This search looks for a crystal with a minimum direct gap of 3.77 eV, within 0.20 eV, among 12 crystals of space group C2/m. Each candidate is calculated separately with HSE06 as implemented in VASP 6.6.1. Geometries were taken from a prior relaxation with r2SCAN.

Known values of the mean atomic mass are available for all candidates and are given in the following table.

```
candidate  mean atomic mass (u)
YAlN2                      36.0
ScInO3                     41.6
Sc2O3                      27.6
Li2ScSbS4                  38.6
LaSc4InN6                  43.1
NaTi2BiO6                  42.4
Si3CO8                     18.7
HfTiSn2S8                  60.0
Zr2HfSiO8                  43.1
Sn2Pb3S5                  101.9
La4SiO8                    54.7
Si3SnO8                    27.6
```

The selection relies on a trend seen in earlier results for crystals of space group C2/m: a higher mean atomic mass mostly accompanies a smaller minimum direct gap.

1. The search begins with ScInO3, which gives 4.60 eV.
2. The result is too high. The next candidate therefore has a higher mean atomic mass: La4SiO8, at 54.7 u, which gives 4.26 eV.
3. Since the value exceeds the target, the search moves to a higher mean atomic mass and takes HfTiSn2S8 (60.0 u). Its result is 0.95 eV.

The mean atomic mass of the wanted crystal is expected to lie between 54.7 u and 60.0 u, according to the results to date and the rule that guided the search. No untried candidate falls within these bounds, so the search ends here. The closest value, 4.26 eV, was obtained for La4SiO8.